Among 14 crystals of three elements, a crystal with a minimum direct gap of 1.9 eV, within 0.1 eV, is sought. Each minimum direct gap comes from an HSE06 calculation in the unnamed code, done one candidate after another. The table below lists the volume per atom of each candidate, taken from earlier calculations.

```
candidate                  volume per atom (Å³)
ScIn3C3 (P6_3/mmc)                        15.31
GaAlAs2 (P3m1)                            22.94
LuIn3C3 (P6_3/mmc)                        15.89
TaAgO3 (cubic perovskite)                 12.39
Ga4SbAs3 (Cm)                             24.39
GaAlSb2 (P3m1)                            29.13
SiPbO3 (cubic perovskite)                 10.13
TiPbSe3 (P4mm)                            28.61
BaTiS3 (P4mm)                             22.40
Bi2SeO2 (I4/mmm)                          18.39
GaAlP2 (P3m1)                             20.47
SrSiO3 (cubic perovskite)                  9.72
CaGeO3 (cubic perovskite)                 10.39
Zn3HgS4 (P3m1)                            21.36
```

Among crystals of three elements, a larger volume per atom has mostly gone with a smaller minimum direct gap in earlier results. The search uses this as a guide. For the first candidate, Ga4SbAs3, the result is 0.5 eV. Too low. Next comes Bi2SeO2, whose volume per atom is smaller at 18.39 Å³, and it gives 2.2 eV. The last two results, joined by a straight line, suggest a volume per atom near 19.45 Å³. Next is GaAlP2 (20.47 Å³), the closest remaining, with 2.4 eV. The result for GaAlP2 moved away from the target, against the rule of thumb, so volume per atom is not all that counts. The search goes on. BaTiS3 follows, as its volume per atom of 22.40 Å³ is larger and the last result was too high. The result is 1.2 eV. From a linear estimate through the last two results, the target lies near a volume per atom of 21.27 Å³. The closest remaining candidate is Zn3HgS4, at 21.36 Å³, giving 1.9 eV. This is within the tolerance of the target, so this crystal is the one sought.